**Exercise: a search through crystals of two elements for a chosen density**

The task is to find, among 9 crystals of two elements, a crystal whose density is 10.49 g/cm³ within 0.10 g/cm³. We use PBE in VASP and calculate one candidate after the other. The table below lists the mean atomic mass of each candidate, which is already known.

| candidate | mean atomic mass (u) |
|---|---|
| Cu3N (ReO3 type) | 51.2 |
| GaAs2 (I4/mmm) | 73.2 |
| RbTi (WC type) | 66.7 |
| Al2C3 (P4/mbm) | 18.0 |
| Ga2Sb (Cmcm) | 87.1 |
| Si4B (Fmmm) | 24.6 |
| RbCu3 (Cu3Au type) | 69.0 |
| HfB (WC type) | 94.7 |
| TiH5 (P-62m) | 8.8 |

Earlier results for crystals of two elements show that those with a higher mean atomic mass mostly have a higher density. We use this to guide the choice.

We start with RbCu3. Its density is 5.56 g/cm³.

That is too low, so the next candidate should have a higher mean atomic mass: HfB, with 94.7 u. It gives 10.42 g/cm³.

This lies within the tolerance of the target, so we have found our crystal.